At what biaxial strain in the (11-20) plane does CrTe (NiAs type) reach a density of states near the Fermi level of 0.67 states/eV per atom, within 0.01 states/eV per atom? I addressed this with a series of LDA calculations in CP2K. Calculations can be carried out only at the following settings: -2.4, -1.2, 0, +1.2 and +2.4 %.

The initial calculation at -1.2 % resulted in 0.71 states/eV per atom.

The result is too high, but one point cannot show the direction of change, so I added a run at 0 %. This gave 0.68 states/eV per atom.

With this value inside the tolerance, I stopped the search after two runs in total.